Share of Ti replaced by Hf and the volume per atom of TiH2 (I4/mmm)

Question: at which share of Ti replaced by Hf does the volume per atom of TiH2 (I4/mmm) reach 8.11 Å³, within 0.07 Å³? Calculations with PBEsol in VASP answer it. Runs can be made only at 0, 25, 50, 75 and 100 %. Settings in between cannot be run.

Start at 0 %. Result: 6.96 Å³. A value that is too low at an end setting leaves one direction open. The search takes that direction. 50 % gives 7.74 Å³. A straight line through the last two runs reaches the target at about 74 %. The nearest available setting is 75 %. It gives 8.10 Å³. The target was 8.11 Å³. This result is within the tolerance, so the search ends.